In this example we search 9 crystals that contain molybdenum for a density of 9.063 g/cm³, allowing 0.200 g/cm³, and we calculate the density of one candidate at a time with vdW-DF-cx in SIESTA 5.4.2.

To steer the search we use the mean atomic mass, which is already known for every candidate, as shown in the table below.

| candidate | mean atomic mass (u) |
|---|---|
| ZrMoSe4 (P-6m2) | 83.8 |
| NbMoSnSe6 (P3m1) | 86.8 |
| Zn6Mo (Fm-3m) | 69.7 |
| CrMoO6 (Amm2) | 30.5 |
| CoW6Mo (P-6m2) | 157.2 |
| NbMoTe2Se2 (P-6m2) | 100.3 |
| MoGe (P2_13) | 84.3 |
| HfNbMo2S8 (P-6m2) | 60.0 |
| MoP2 (Pa-3) | 52.6 |

For crystals that contain molybdenum, earlier results suggest that the mean atomic mass and the density tend to rise together: a higher mean atomic mass mostly comes with a higher density. This helps us choose among the candidates. For the first candidate, Zn6Mo, the density comes to 7.513 g/cm³. Since the value is too low, the search turns to a higher mean atomic mass, choosing MoGe (84.3 u). It gives 9.061 g/cm³. The result lies close enough to the target of 9.063 g/cm³, and this crystal is therefore the one sought.